Wanted is the strain along [010] under uniaxial stress at which the volume per atom of Si2Ge3PbN8 (Pm) comes to 12.47 Å³, give or take 0.01 Å³. The answer comes from calculations with PBE in VASP 6.6.1. The available settings are limited to -3.6, -2.4, -1.2 and 0 %.

The first run, at 0 %, gives 12.77 Å³.

So far the value is too high. It is known that stretching a crystal usually gives it more volume. This points to -1.2 % as the next setting. The result is 12.67 Å³.

By a straight line through the last two results, the target lies at about -3.6 %. The nearest setting available is -3.6 %. There the result is 12.47 Å³.

This matches the target of 12.47 Å³ within the tolerance. The search stops here.